The task is to determine the share of Lu replaced by In that brings the band gap of LuGaO3 (R3) to 2.292 eV within 0.070 eV. All runs use r2SCAN in the unnamed code. The geometries used here come from an earlier relaxation with PBEsol. The set of permitted settings is 0, 25, 50, 75 and 100 %. Runs outside this set are not possible.

Starting at 25 %, the calculation gives 3.203 eV.

This is above the target. One run does not show which direction to go, so a second run is made at 50 %. It gives 2.944 eV.

The last step went in the right direction but not far enough. The next run is at 75 %, further on. It gives 2.528 eV.

Drawing a straight line through the last two points puts the target near 89 %. The run at 100 %, the closest available setting, gives 2.300 eV.

The run at 100 % gives 2.300 eV, which meets the target of 2.292 eV. Total: four runs.